The question was which of 13 crystals that contain oxygen would reach a density of 10.169 g/cm³, to within 0.100 g/cm³. To answer it, the density was calculated for one candidate after another with SevenNet-0+D3(BJ), using SevenNet 0.13.0. Before the search began, the mean atomic mass of each candidate was known. It is given below.

<table>
<tr><th>candidate</th><th>structure</th><th>mean atomic mass (u)</th></tr>
<tr><td>ZrHfGe2O8</td><td>I-4m2</td><td>45.2</td></tr>
<tr><td>NaLiBi2O6</td><td>R32</td><td>54.4</td></tr>
<tr><td>MgTiO3</td><td>R3c</td><td>24.0</td></tr>
<tr><td>Zr2HfSiO8</td><td>C2/m</td><td>43.1</td></tr>
<tr><td>KNaNb2O6</td><td>R3</td><td>34.4</td></tr>
<tr><td>CdSnO2</td><td>Cm</td><td>65.8</td></tr>
<tr><td>MgCd5O6</td><td>C2</td><td>56.9</td></tr>
<tr><td>HfTi2SiO8</td><td>C2/m</td><td>35.9</td></tr>
<tr><td>NaLiMn3O6</td><td>C2</td><td>26.4</td></tr>
<tr><td>La2TiInO6</td><td>R-3</td><td>53.7</td></tr>
<tr><td>Sc3BiO6</td><td>R3</td><td>44.0</td></tr>
<tr><td>BaLaScO4</td><td>I4mm</td><td>55.0</td></tr>
<tr><td>PbO</td><td>Pmn2_1</td><td>111.6</td></tr>
</table>

Earlier results for crystals that contain oxygen showed that those with a higher mean atomic mass mostly had a higher density, and this was used to guide the choice of candidates.

1. The first calculation was for HfTi2SiO8, and the result was 5.809 g/cm³.
2. The value was too low. The next candidate therefore had a higher mean atomic mass: PbO, with 111.6 u, which gave 10.118 g/cm³.

This was the crystal that was being looked for, so the search ended.